## Data for crystals with the spinel structure: locating a given formation energy

Which of 10 crystals with the spinel structure has a formation energy of -0.7483 eV/atom, within 0.0400 eV/atom? To answer this, the formation energy is calculated for one candidate at a time with PBE in the unnamed code. The following table lists the mean nearest-neighbour distance of the candidates, drawn from calculations carried out earlier.

| candidate | mean nearest-neighbour distance (Å) |
|---|---|
| Al2CdS4 | 2.46 |
| Cr2CdS4 | 2.44 |
| CaMn2Se4 | 2.64 |
| GeFe2O4 | 1.90 |
| ZnGa2O4 | 2.00 |
| MgIn2S4 | 2.54 |
| MgCo2O4 | 1.94 |
| CaFe2Se4 | 2.51 |
| Ga2CdO4 | 2.06 |
| In2CdO4 | 2.22 |

In earlier results for crystals with the spinel structure, a higher formation energy was mostly found where the mean nearest-neighbour distance was larger. This relation, limited to crystals with the spinel structure, is used to select candidates.

First, CaFe2Se4 is calculated, giving a formation energy of -0.4556 eV/atom. The result is above the target, which points to a crystal with a smaller mean nearest-neighbour distance. In2CdO4, whose mean nearest-neighbour distance is 2.22 Å, gives -1.4326 eV/atom. A straight line through the last two results puts the target at a mean nearest-neighbour distance of about 2.42 Å. Of the candidates left, Cr2CdS4 comes closest (2.44 Å), and it gives -0.7214 eV/atom. The search therefore ends here, after three runs, with this crystal as the answer.